Target: a change in volume per atom of 0.4 %, within 0.1 %, among 10 tantalum-doped crystals that contain molybdenum. Calculations run one candidate at a time, with PBEsol in VASP 6.6.1.

Known distance to the site's neighbours of the candidates, taken from earlier calculations:

```
candidate  crystal structure                      defect  mean distance to neighbours (Å)
MoN2                P6_3/mmc  Ta-doped, cell of 24 atoms                           2.1026
WMo2Si6                 C222  Ta-doped, cell of 36 atoms                           2.6275
W7Mo                    C2/m  Ta-doped, cell of 24 atoms                           2.7487
Hf2MoSiC4               P3m1  Ta-doped, cell of 32 atoms                           2.0466
W3MoO12                 Pmm2  Ta-doped, cell of 32 atoms                           1.9362
PtWMo2                  Amm2  Ta-doped, cell of 32 atoms                           2.8194
MgZnMo2O8                 P2  Ta-doped, cell of 24 atoms                           1.9205
MnMoB2O6                 R-3  Ta-doped, cell of 40 atoms                           1.9948
Re3MoO12                Pmmm  Ta-doped, cell of 32 atoms                           1.9521
WMoO6                   P4/n  Ta-doped, cell of 32 atoms                           1.9263
```

Guide for the choice: in earlier results for tantalum-doped crystals that contain molybdenum, distance to the site's neighbours and change in volume per atom mostly move in opposite directions, a larger distance to the site's neighbours with a smaller change in volume per atom.

1. Starting with Ta-doped WMo2Si6: 0.6 %.
2. Since the value is too high, Ta-doped W7Mo is tried next for its larger distance to the site's neighbours of 2.7487 Å. It gives 0.4 %.

Done. Ta-doped W7Mo gives 0.4 %, within range of 0.4 %, after two runs.